# Searching among crystals of two elements for a given volume per atom

Which of 14 crystals of two elements reaches a volume per atom of 27.19 Å³, within 0.70 Å³? To answer this, the volume per atom is calculated with PBEsol+D3(BJ) in GPAW, one candidate after another.

The mean atomic mass of each candidate is already known and is listed in the table below.

```json
[
  {"candidate": "LaZn5", "structure": "P6/mmm", "mean atomic mass (u)": 77.6},
  {"candidate": "ClF3", "structure": "Cmc2_1", "mean atomic mass (u)": 23.1},
  {"candidate": "GeC", "structure": "P3m1", "mean atomic mass (u)": 42.3},
  {"candidate": "AlSb", "structure": "wurtzite", "mean atomic mass (u)": 74.4},
  {"candidate": "SnO2", "structure": "Fd-3m", "mean atomic mass (u)": 50.2},
  {"candidate": "BaHg3", "structure": "Cu3Au type", "mean atomic mass (u)": 184.8},
  {"candidate": "MgS2", "structure": "P6_3/mmc", "mean atomic mass (u)": 29.5},
  {"candidate": "GeC", "structure": "zinc blende", "mean atomic mass (u)": 42.3},
  {"candidate": "Ga3Cu2", "structure": "P-3m1", "mean atomic mass (u)": 67.3},
  {"candidate": "ZnTe", "structure": "zinc blende", "mean atomic mass (u)": 96.5},
  {"candidate": "BS", "structure": "P-3m1", "mean atomic mass (u)": 21.4},
  {"candidate": "ZnS", "structure": "P6_3mc", "mean atomic mass (u)": 48.7},
  {"candidate": "CuCl2", "structure": "fluorite", "mean atomic mass (u)": 44.8},
  {"candidate": "GaSe", "structure": "P6_3/mmc", "mean atomic mass (u)": 74.3}
]
```

For crystals of two elements, earlier results indicate that a higher mean atomic mass mostly comes with a larger volume per atom. This relation is used to direct the search. Starting with ZnS, the calculation gives a volume per atom of 18.68 Å³. The result lies below the target, so the next candidate should have a higher mean atomic mass. This is ZnTe, whose mean atomic mass is 96.5 u, and it yields 26.81 Å³. The search therefore ends with this crystal, which matches the target of 27.19 Å³ after two runs.